Using r2SCAN+rVV10 in the unnamed plane-wave code, we calculate the surface energy of 10 films that contain tungsten one at a time until one lies within 0.100 J/m² of 3.224 J/m². Known values of the mean nearest-neighbour distance from earlier calculations are given for all candidates in the table below.

```
candidate     crystal structure    film  mean nearest-neighbour distance (Å)
TaWMo(100)                 I4mm   7.9 Å                                2.630
WO3(100)                 P4/ncc   7.9 Å                                1.765
WSiC2(11-20)               P3m1   7.7 Å                                1.883
WMoN2(11-20)               P3m1   4.4 Å                                1.960
RuWN(100)                P4/nmm   7.0 Å                                2.179
Ta3WMo2(110)             P4/mmm   6.8 Å                                2.750
NbWMo2(010)                Cmm2   6.8 Å                                2.704
SrW2O6(010)                C2/m  13.2 Å                                1.931
AlWO4(110)                 C2/m   4.8 Å                                1.829
TaWC(11-20)                P3m1   9.2 Å                                2.107
```

For films that contain tungsten, earlier results link a larger mean nearest-neighbour distance to a higher surface energy in most cases. The choice of candidates follows this rule. First we calculate SrW2O6(010): the surface energy is 1.203 J/m². This is too low, so the next candidate has a larger mean nearest-neighbour distance: TaWMo(100), with 2.630 Å. It gives 4.232 J/m². We need a lower value and therefore a smaller mean nearest-neighbour distance. The next candidate, RuWN(100) (2.179 Å), yields 3.217 J/m². This crystal is the one that was looked for, and the search ends.